The search covers 11 crystals of three elements for a shear modulus of 46 GPa, within 3 GPa. Each candidate is run separately with MACE-MPA-0+D3(BJ) in MACE 0.3.16.

Earlier calculations already provide the mean nearest-neighbour distances of the candidates, shown here:

```
candidate  structure  mean nearest-neighbour distance (Å)
YAlO3       P6_3/mmc                                 1.94
TiNiCl6           R3                                 2.35
In5As3P2         R3m                                 2.60
ScGa3O6           R3                                 1.95
Al2SnO5         Pnma                                 1.81
CaPbO3           R-3                                 2.18
MgZnCl4         P2/m                                 2.48
GaIn3Sb4       P-43m                                 2.73
Mg5Zn3Se8        R3m                                 2.67
NbAg3Se4       P-43m                                 2.55
W2TeSe3         C2/m                                 2.57
```

Since a larger mean nearest-neighbour distance has mostly meant a lower shear modulus for crystals of three elements in earlier results, the next candidate is picked by its mean nearest-neighbour distance.

First up is MgZnCl4, at 12 GPa.

The result is too low. Next comes ScGa3O6, whose mean nearest-neighbour distance is smaller (1.95 Å). It gives 78 GPa.

Linear estimate: a mean nearest-neighbour distance of about 2.21 Å. Nearest remaining candidate CaPbO3 (2.18 Å), result 46 GPa.

This crystal is the one the search was looking for.